The task is set for AlAgTe2 (I-42d). At which biaxial strain in the (001) plane does its band gap come to 1.888 eV, within 0.004 eV? Calculations with HSE06@PBE in GPAW 26.7.0 are used to answer this. The crystal structures were relaxed beforehand with PBE. This is a different method. Runs are possible only at -0.8, 0, +0.8 and +1.6 %.

The search is started at +1.6 %. The result is 1.798 eV. Too low a value was returned by the first run. That run had been made at an extreme setting. For this reason the remaining candidates all lie on one side, and 0 % is taken next. The result is 1.857 eV. From a linear estimate, the target is expected near -0.84 %. So -0.8 % is used, as the closest setting. The result is 1.888 eV. The target of 1.888 eV is therefore reached within the tolerance. The search stops here.